Determination of the share of Ga replaced by Al that yields a target lattice parameter b in Ga2CO (R3m)

At which share of Ga replaced by Al does the lattice parameter b of Ga2CO (R3m) come to 3.2609 Å, within 0.0010 Å? This is determined from PBE+D3(BJ) calculations carried out in VASP 6.6.1. The available runs are restricted to 0, 25, 50, 75 and 100 %, and no intermediate settings can be computed.

The search begins at 100 %, where the value is 3.2260 Å. The search began at an extreme of the available settings. The value obtained there was too low, which leaves only settings on one side. Of these, 50 % is taken next and gives 3.2604 Å. This value meets the target of 3.2609 Å within the tolerance, and no further run is needed.